## Maximum gap near the Fermi level across a set of point defects in crystals that contain silicon

The aim is to find, among 11 point defects in crystals that contain silicon, one with a maximum gap near the Fermi level of 3.73 eV within 0.20 eV. Candidates are calculated one after the other with PBEsol in VASP 6.6.1.

Values of the change in volume per atom for all candidates were available from earlier calculations and are collected below.

| candidate | crystal structure | defect | change in volume (%) |
|---|---|---|---|
| Si2N2O | Cmc2_1 | Ge-doped, cell of 30 atoms | 1.2 |
| Si5Ge3 | R3m | B-doped, cell of 32 atoms | -2.9 |
| Si7Ge | R3m | P-doped, cell of 32 atoms | -1.1 |
| Si3Ge3N8 | R3 | 6.25% C | 1.1 |
| Si2Ge3SnN8 | R3m | Al-doped, cell of 28 atoms | 1.1 |
| YNbSi2O8 | I-4 | N-doped, cell of 24 atoms | 0.8 |
| SiO2 | Ima2 | 12.5% N | 1.5 |
| ScTaSi2O8 | I-4m2 | Ge-doped, cell of 36 atoms | 1.4 |
| SiGeN2O | P2_1 | 16.7% F | 2.6 |
| Zn2SiSnO6 | P2_1/c | Al-doped, cell of 40 atoms | 1.1 |
| Si5Ge | I-4m2 | Al-doped, cell of 30 atoms | 0.9 |

Since earlier results for point defects in crystals that contain silicon mostly pair a larger change in volume per atom with a larger maximum gap near the Fermi level, the candidates are chosen accordingly.

The search begins with SiO2 with 12.5% N. Its maximum gap near the Fermi level is 4.17 eV.

Above the target, the search moves to a smaller change in volume per atom and takes Si3Ge3N8 with 6.25% C (1.1 %). This gives 1.58 eV.

Joining the last two results by a straight line gives about 1.4 % as the change in volume per atom for the target. Ge-doped ScTaSi2O8, with 1.4 %, is nearest among those left and gives 3.64 eV.

This result lies within the tolerance, so this crystal is the one looked for.